# Search among crystals that contain lithium for a given longitudinal speed of sound

This search covers 9 crystals that contain lithium, and the aim is a longitudinal speed of sound of 5.0 km/s within 0.1 km/s. Candidates are calculated one by one with SevenNet-0 in SevenNet 0.13.0. Earlier calculations give the mean nearest-neighbour distance of each candidate, as listed below.

| candidate | mean nearest-neighbour distance (Å) |
|---|---|
| Cs3RbLi2In2Cl12 (R3m) | 2.7861 |
| Li2MgPbP2O8 (P-3) | 1.7461 |
| LiTlF4 (R-3m) | 2.0940 |
| Li2NbVO6 (Amm2) | 1.8484 |
| Li2NbAsO6 (R3) | 1.9324 |
| Li2Pt4BiAsO8 (P4mm) | 1.9934 |
| LiHf5 (P-62m) | 2.9817 |
| LiNbS2 (P3m1) | 2.5178 |
| LiAgO (P4/mmm) | 2.0981 |

Earlier results for crystals that contain lithium show that those with a larger mean nearest-neighbour distance mostly have a lower longitudinal speed of sound, and this guides the choice.

First in line is Li2MgPbP2O8, whose longitudinal speed of sound is 5.5 km/s. This is too high, so a crystal with a larger mean nearest-neighbour distance is next: Li2NbAsO6, with 1.9324 Å. It gives 5.0 km/s. Here the search stops, since this crystal meets the target within the tolerance.